## Worked exercise: searching crystals of three elements for a given maximum atomic spin moment

Problem: among 12 crystals of three elements, find one with a maximum atomic spin moment within 0.2 μB of 3.7 μB. Method: PBE+U, in VASP 6.6.1, calculating one candidate after another. Before the search, we gather the volume per atom of each candidate from earlier calculations into a table.

```
candidate  structure  volume per atom (Å³)
GdGaRh          Pnma                  19.6
Gd2CdAu2      P4/mbm                  24.6
Mg4FeO5         C2/m                   9.8
ZrCo2O5         Cmcm                  12.4
GdMn6Sn6      P6/mmm                  17.9
Eu4Fe3C6        R-3m                  14.4
GdMg8In4        C2/m                  23.9
GdGa3Ir2        Cmcm                  17.9
YCrF7           P2_1                  14.5
MgCoO2        P2_1/m                   9.7
GdGa7Cu3        R-3c                  16.9
MnPbF5          C2/c                  17.2
```

Earlier calculations on crystals of three elements show that the maximum atomic spin moment mostly increases with the volume per atom. This rule, which we apply only to crystals of three elements, guides the choice. A calculation for GdGa3Ir2 comes first and yields 6.9 μB. The result is above the target. The next candidate should have a smaller volume per atom, so we take Mg4FeO5 (9.8 Å³) and obtain 3.7 μB. We have found the crystal we were looking for, which ends the search.